Which of 14 crystals that contain tin has a maximum zone-centre phonon frequency without LO shift of 463.6 cm⁻¹, within 10.0 cm⁻¹? We calculate the maximum zone-centre phonon frequency without LO shift with PBE+D3(BJ) in CP2K 2026.2, one candidate at a time.

For each candidate we already have the mean nearest-neighbour distance from previous calculations:

| candidate | mean nearest-neighbour distance (Å) |
|---|---|
| Ca2Hg3Sn (R-3m) | 3.14 |
| SnO (P4/nmm) | 2.27 |
| Ag2SnPbSe4 (I-4) | 2.65 |
| CdSnBiP (R3m) | 2.63 |
| Cs2SnI6 (Fm-3m) | 3.19 |
| SnP (rock salt) | 2.78 |
| Sn2P (I4_1/amd) | 2.79 |
| CuAuSn8 (C222) | 2.82 |
| Sn2SeS3 (P3m1) | 2.63 |
| GeSn2Se6 (C2/m) | 2.65 |
| Al3Sn (I4/mmm) | 2.98 |
| CuSn4 (Ccce) | 2.79 |
| GeSn2C (P-4m2) | 2.38 |
| GeSn5N8 (Pm) | 2.00 |

Earlier results for crystals that contain tin show that those with a larger mean nearest-neighbour distance mostly have a lower maximum zone-centre phonon frequency without LO shift. We use this to guide the choice of the next candidate.

The search starts with Sn2P, which gives 246.0 cm⁻¹. That is too low. Moving to a smaller mean nearest-neighbour distance, we take GeSn2C, whose mean nearest-neighbour distance is 2.38 Å. Its result is 458.6 cm⁻¹. This result meets the tolerance, so this crystal is the one we wanted.